The aim of this search is to find the pressure at which the mean nearest-neighbour distance of ThB12 (Fm-3m) reaches 1.816 Å, within 0.001 Å. The question is answered with PBEsol calculations in the unnamed code. Runs can be carried out only at 0, 2.5, 5 and 10 GPa, so the answer has to be found among these settings.

At 0 GPa, the first run gives a value of 1.823 Å. Pressure usually brings the atoms closer together, as is known from physics. With the current value too high, this fixes the side on which the next setting lies, and 2.5 GPa was therefore run. Its result was 1.816 Å. This result lies close enough to the target, so no further runs are needed.